### Screening crystals of space group P4/mmm that contain nickel by density of states near the Fermi level

Calculations with r2SCAN in the unnamed plane-wave code are used to find which of 9 crystals of space group P4/mmm that contain nickel reaches a density of states near the Fermi level of 0.36 states/eV per atom, within 0.02 states/eV per atom. We go through the candidates one by one. Before these calculations, each structure had been relaxed with PBE.

We start from what is known. The following table lists the mean atomic mass of each candidate.

| candidate | mean atomic mass (u) |
|---|---|
| NiMo | 77.32 |
| Fe7NiN2 | 47.76 |
| CoNi6Pt | 75.77 |
| Co2NiRu3 | 79.96 |
| NiPt | 126.89 |
| MnCoNi6 | 58.25 |
| Fe2NiRu | 67.86 |
| Al2CoNi | 42.90 |
| MnNi3 | 57.75 |

Among crystals of space group P4/mmm that contain nickel, a higher mean atomic mass has mostly gone with a higher density of states near the Fermi level in earlier results. This helps us decide which candidate to try.

We begin with NiMo. Its density of states near the Fermi level comes out as 0.95 states/eV per atom. The value is above the target. We therefore choose Fe7NiN2, which has a lower mean atomic mass of 47.76 u, and obtain 0.56 states/eV per atom. That is too high, so next we pick a crystal with a lower mean atomic mass: Al2CoNi, at 42.90 u. It gives 0.35 states/eV per atom. This crystal meets the target of 0.36 states/eV per atom. The search took three runs.